At which pressure does the maximum zone-centre phonon frequency without LO shift of AlInAs2 (P-4m2) reach 355 cm⁻¹, within 1 cm⁻¹? Calculations with PBEsol in VASP 6.6.1 answer this. The data set covers 0, 0.5, 1 and 2 GPa and no other settings.

The search begins at 0 GPa, with a result of 345 cm⁻¹. At the end setting of the first run, the value was too low. So the search can only move one way. 1 GPa comes next, with a result of 350 cm⁻¹. The last two runs give a linear estimate of about 2.00 GPa. The next run is at 2 GPa, the nearest available setting. It gives 355 cm⁻¹. This is close enough to 355 cm⁻¹. The search is complete.